Using PBE in GPAW 26.7.0, we look for the strain along a shortest lattice vector under uniaxial stress that gives WTe2 (single layer) an electron affinity of 3.584 eV, within 0.020 eV. Calculations are available only at the following settings: -3, -1.5, 0, +1.5 and +3 %.

We begin at 0 % and obtain 3.621 eV. The value is too high. Since one run alone does not show which way to go, we make a second at +3 %, which gives 3.793 eV. The result moved away from the target, so the next run lies on the opposite side, at −1.5 %. It gives 3.526 eV. The search ends without a setting that meets the tolerance. The neighbouring settings −1.5 % and 0 % give results on either side of 3.584 eV, and of these 0 % comes closest, with 3.621 eV. Interpolating linearly between them places the target at about −0.6 %.